Our search covers 11 crystals that contain strontium. The target is a maximum zone-centre phonon frequency without LO shift of 793 cm⁻¹ with a tolerance of 20 cm⁻¹. Each step is one calculation with PBE in CP2K.

The mean nearest-neighbour distance of each candidate has been calculated before. These results are collected below.

```
candidate         structure  mean nearest-neighbour distance (Å)
SrAl2Ga2              P-3m1                               2.7443
SrGa2Pd2             I4/mmm                               2.7329
SrCaAsBr             P4/mmm                               3.0796
SrCd2P2               P-3m1                               2.7693
Sr2NbSbO6            P4/mmm                               2.2347
SrSi2             CdI2 type                               2.6792
SrLi2Si2             I4/mmm                               2.6691
Sr2SnPbO6            P4/mmm                               2.2613
SrHfSe3    cubic perovskite                               2.8259
Sr2ScTaO6              C2/m                               2.1183
SrHfC4                 C2/m                               1.6962
```

In earlier results for crystals that contain strontium, crystals with a larger mean nearest-neighbour distance mostly show a lower maximum zone-centre phonon frequency without LO shift. The choice of candidate follows this trend. The first candidate is SrCaAsBr, which gives 168 cm⁻¹. Too low. To bring the value up, we move to a smaller mean nearest-neighbour distance. The next candidate is SrLi2Si2 with 2.6691 Å, and it gives 425 cm⁻¹. A linear estimate from the last two results points to a mean nearest-neighbour distance of about 2.0813 Å. Among the remaining crystals, Sr2ScTaO6 is closest at 2.1183 Å, and it yields 804 cm⁻¹. We are now within the tolerance, so this is the crystal the search was meant to find.